Calculations with PET-OMat-S in UPET are used to find the share of N replaced by O at which the lattice parameter a of ZrNbN2 (Pmma) equals 5.63 Å to within 0.01 Å. The available settings are limited to 0, 6.25, 12.5 and 25 %, and no runs are possible in between.

The initial calculation is made at 0 % and returns 5.57 Å. Setting 6.25 % was chosen next. The first run, at the end of the available range, had given a value below the target, which leaves only settings on one side. The run with 6.25 % gives 5.59 Å. Correct direction, insufficient step. Continuing to 25 % gives 5.66 Å. A straight line through the two latest points meets the target near 17.0 %, so 12.5 % is chosen. Result: 5.61 Å. The target of 5.63 Å lies between the results for 12.5 % and 25 %, which are neighbouring settings, but neither result falls within tolerance. The closest is 12.5 %, at 5.61 Å. Linear interpolation between the two reaches the target at about 17.5 %. The search ends without a matching setting.